The following runs, performed with LDA in GPAW, seek the biaxial strain in the (0001) plane that brings the density of HfSe2 (CdI2 type) to 7.858 g/cm³, with a tolerance of 0.040 g/cm³. Calculations are available only at the following settings: -3, -1.5, 0, +1.5 and +3 %.

At 0 %, the initial calculation yields 8.042 g/cm³.

So far the result is too high. It is known that stretching a crystal usually lowers its density. The search therefore moves to +1.5 %, which yields 7.853 g/cm³.

The deviation from the target is within the tolerance, and the search stops here.

By interpolation between the results, the setting for exactly 7.858 g/cm³ is estimated at about +1.46 %.